This search asks which of 12 crystals of space group R3m has a volume per atom of 11.48 Å³ to within 0.60 Å³. Candidates are calculated one by one with SevenNet-0+D3(BJ), using SevenNet 0.13.0.

The known mean atomic mass of each candidate is given in the following table.

\begin{tabular}{lr}
\hline
candidate & mean atomic mass (u) \\
\hline
Al4TeSeS2 & 47.33 \\
MoTeS & 85.20 \\
CuI & 95.22 \\
In4TeSeS2 & 91.25 \\
NbSbN2Cl2 & 52.26 \\
Bi2Sb2Te3S3 & 114.05 \\
ZnCdTeSe & 96.09 \\
Ga4TeSeS2 & 68.70 \\
LaYGeI2 & 110.85 \\
Al4GaSb2P3 & 51.41 \\
GaInO3 & 46.51 \\
Bi2Te3 & 160.15 \\
\hline
\end{tabular}

In earlier results for crystals of space group R3m, a higher mean atomic mass usually came with a larger volume per atom. The search makes use of this.

The first candidate is ZnCdTeSe, and its volume per atom comes out as 28.38 Å³.

This is too high, so we go to a crystal with a lower mean atomic mass: GaInO3, whose mean atomic mass is 46.51 u. It gives 11.78 Å³.

This is the crystal we were after, which ends the search after two runs.